### Finding the biaxial strain in the plane normal to [111] at which CsSnI3 (cubic perovskite) reaches a given shortest interatomic distance

At which biaxial strain in the plane normal to [111] does the shortest interatomic distance of CsSnI3 (cubic perovskite) come to 3.001 Å, within 0.001 Å? This is found out here by a series of calculations with LDA, carried out in the unnamed code. For this question, the settings at which runs can be carried out are -2.5, -2, -1.5, -1, -0.5 and 0 %, and no others.

The first run is made at 0 %, and a value of 3.015 Å is obtained.

So far the result is too high. It is known that stretching a crystal usually moves its atoms apart. Accordingly, -1 % is tried next, and 3.009 Å is obtained.

A straight line through the last two runs reaches the target at about -2.33 %. The nearest setting available is -2.5 %, where 3.001 Å is obtained.

The required accuracy has been reached, and the search is finished with three runs.